# Selection of a crystal with a prescribed minimum direct gap from crystals of space group C2 that contain oxygen

This entry documents a search among 11 crystals of space group C2 that contain oxygen for a minimum direct gap of 4.77 eV (tolerance 0.07 eV), evaluating candidates individually with r2SCAN in VASP 6.6.1. Earlier calculations give the following values of mean nearest-neighbour distance for the candidates.

```json
[
  {"candidate": "Si3GeO8", "mean nearest-neighbour distance (Å)": 1.63},
  {"candidate": "Y3Ta2Al3O14", "mean nearest-neighbour distance (Å)": 1.85},
  {"candidate": "GeC3O8", "mean nearest-neighbour distance (Å)": 1.40},
  {"candidate": "La2TaNbO8", "mean nearest-neighbour distance (Å)": 1.98},
  {"candidate": "Y3Sc3Ta2O14", "mean nearest-neighbour distance (Å)": 2.05},
  {"candidate": "TiGe2O6", "mean nearest-neighbour distance (Å)": 1.76},
  {"candidate": "Nb2Pb3O8", "mean nearest-neighbour distance (Å)": 1.98},
  {"candidate": "Si3C2O10", "mean nearest-neighbour distance (Å)": 1.48},
  {"candidate": "Ge2SnO6", "mean nearest-neighbour distance (Å)": 1.77},
  {"candidate": "TiSn2O6", "mean nearest-neighbour distance (Å)": 1.92},
  {"candidate": "La3Y3Ta2O14", "mean nearest-neighbour distance (Å)": 2.12}
]
```

Earlier results for crystals of space group C2 that contain oxygen show that those with a larger mean nearest-neighbour distance mostly have a smaller minimum direct gap. This guides the choice of the next candidate.

Calculated first, Ge2SnO6 has a minimum direct gap of 3.36 eV.

This result is too low. A crystal with a smaller mean nearest-neighbour distance is therefore next. This is GeC3O8, with a mean nearest-neighbour distance of 1.40 Å. It gives 5.04 eV.

A linear estimate from the last two results places the target near a mean nearest-neighbour distance of 1.46 Å. The closest remaining candidate is Si3C2O10, at 1.48 Å, which yields 6.92 eV.

Contrary to the tendency assumed, Si3C2O10 gives a result further from the target. Other factors besides the mean nearest-neighbour distance evidently play a part. As the result exceeds the target, the next candidate should have a larger mean nearest-neighbour distance. TiGe2O6, with 1.76 Å, yields 4.79 eV.

This crystal is the one that was sought, and the search ends here.